## Setting the Fermi velocity of GaInSbP (P3m1) by varying the biaxial strain in the (0001) plane

The target is a Fermi velocity of 3.389 ×10⁵ m/s for GaInSbP (P3m1), with a tolerance of 0.010 ×10⁵ m/s. The setting to be varied is the biaxial strain in the (0001) plane. All runs use PBE in VASP 6.6.1. Calculations are available only at the following settings: -1.6, -0.8, 0, +0.8 and +1.6 %.

The first setting is 0 %. It gives 3.424 ×10⁵ m/s.

The value is above the target. The direction to move is not yet known, so we try +1.6 %. The result is 3.342 ×10⁵ m/s.

On a linear estimate, the target lies at about +0.68 %. The nearest setting we can use is +0.8 %. There the value is 3.389 ×10⁵ m/s.

At +0.8 %, the result of 3.389 ×10⁵ m/s is acceptable. The search is complete.

The table below lists all runs described above, in the order in which they were made.

```
strain (%)  mean Fermi velocity (×10⁵ m/s)
0                                    3.424
1.6                                  3.342
0.8                                  3.389
```